The question addressed is which of 13 crystals that contain titanium has a band gap of 4.000 eV, within 0.200 eV. The band gap is calculated one candidate at a time with r2SCAN in Quantum ESPRESSO 7.5. The structures used here had been relaxed beforehand with PBEsol.

Known values of the mean atomic mass are available for every candidate, as listed here.

| candidate | mean atomic mass (u) |
|---|---|
| TiTaMo (Imma) | 108 |
| Ti2TaRu3 (P4/mmm) | 97 |
| Ti2NbVSi8 (C222) | 39 |
| TiSiC2 (P6_3mc) | 25 |
| TiO2 (P6_3/mmc) | 27 |
| TiTa (R-3m) | 114 |
| HfTi3O8 (P-4m2) | 38 |
| CsTiICl2 (P4/mmm) | 76 |
| Ba2HfTiO6 (Amm2) | 60 |
| Sr2HfTiO6 (P4/mmm) | 50 |
| TiSiO4 (C2) | 23 |
| BaSrTi2O6 (Pmm2) | 42 |
| Ti3TaZn2Si2 (Fmm2) | 64 |

For crystals that contain titanium, it is known from earlier results that a higher mean atomic mass mostly goes with a smaller band gap. Candidates are chosen with this in mind.

A first calculation was made for BaSrTi2O6, giving 2.529 eV. Since the result was too low, TiSiO4 was chosen next for its lower mean atomic mass of 23 u. A value of 4.548 eV was obtained. According to a straight line through the last two results, a mean atomic mass of about 28 u is needed. The nearest remaining candidate, TiO2 (27 u), gave 3.935 eV. For TiO2, a value of 3.935 eV was found, which meets the target of 4.000 eV. The search took three runs.